## Crystals of 5 elements: locating a target mean nearest-neighbour distance

Exercise: which of 9 crystals of 5 elements has a mean nearest-neighbour distance of 1.5925 Å, within 0.0300 Å? The mean nearest-neighbour distance is calculated one candidate at a time with r2SCAN in VASP.

The candidates and their known mean atomic masses:

| candidate | mean atomic mass (u) |
|---|---|
| KBe2BO3F2 (R-3c) | 17 |
| BaSrTiSnO6 (F-43m) | 49 |
| Cs2AgBiI2Br4 (I4/mmm) | 116 |
| KNa2TaNb2O9 (Pm) | 40 |
| CdCu2SnTeSe3 (Cm) | 90 |
| AlNi2Cu3AgSn (Pmm2) | 70 |
| BaNb2Al2Pb3O12 (I4mm) | 60 |
| KLaMgWO6 (F-43m) | 48 |
| Si4GeSn2PbO16 (Cm) | 37 |

Among crystals of 5 elements, a higher mean atomic mass mostly goes with a larger mean nearest-neighbour distance, according to earlier results. The search uses this rule. The first candidate is KLaMgWO6. Its mean nearest-neighbour distance comes out as 2.1043 Å. This result is too high. A crystal with a lower mean atomic mass is tried next. That is KBe2BO3F2, with a mean atomic mass of 17 u. It gives 1.5904 Å. This is the required crystal. The search took two runs.